## Target density within crystals of space group I-4m2

This search covers 13 crystals of space group I-4m2. It seeks a density of 5.51 g/cm³ (tolerance 0.10 g/cm³) and calculates it with PBEsol in VASP 6.6.1 for one candidate at a time. The candidates and their known mean atomic masses:

| candidate | mean atomic mass (u) |
|---|---|
| ZnPb2Te3 | 143.76 |
| LaTaGe2O8 | 49.43 |
| VInSi2O8 | 29.16 |
| Mg2Cd3O5 | 46.58 |
| Si2C | 22.73 |
| Al3Ga2In2As7 | 69.61 |
| Ga3In2SbAs4 | 86.03 |
| NaAgPtH4 | 47.14 |
| Hf2TiTaN4 | 80.23 |
| TiSeSN2 | 37.38 |
| Mg3Hg2Te5 | 111.21 |
| GaIn2P3 | 65.38 |
| SmIn2FeNi | 98.91 |

Earlier results show a pattern for crystals of space group I-4m2. Those with a higher mean atomic mass mostly also have a higher density, which guides the next pick.

For ZnPb2Te3, the first candidate, the result is 6.16 g/cm³.

That is too high, so a crystal with a lower mean atomic mass is next: Mg3Hg2Te5, at 111.21 u. It gives 5.45 g/cm³.

That matches the target of 5.51 g/cm³, so this is the crystal sought. The search ends after two runs.